Sought is a crystal among 10 sheets that contain hafnium whose effective electron mass lies within 0.03 mₑ of 0.39 mₑ. Calculations use PBEsol in VASP 6.6.1, one candidate after another.

Earlier calculations give the following values of band gap for the candidates.

```
candidate,band gap (eV)
HfSn3Se4S4,0.34
Hf2SnO6,3.44
HfBr2,0.79
Hf2SnS3O3,1.19
Hf2SnSO5,1.28
Zr2HfSnO8,2.74
HfO2,4.93
Hf2SnS6,1.02
ZrHfBr2N2,1.76
Zr3HfSe6S2,0.36
```

Earlier results for sheets that contain hafnium show that those with a larger band gap mostly have a larger effective electron mass. This guides the choice of the next candidate. The first candidate is Hf2SnS3O3, with an effective electron mass of 1.14 mₑ. The result lies above the target, so HfSn3Se4S4, whose band gap is smaller at 0.34 eV, is tried. It gives 0.37 mₑ. This is the crystal that was looked for, so the search ends here.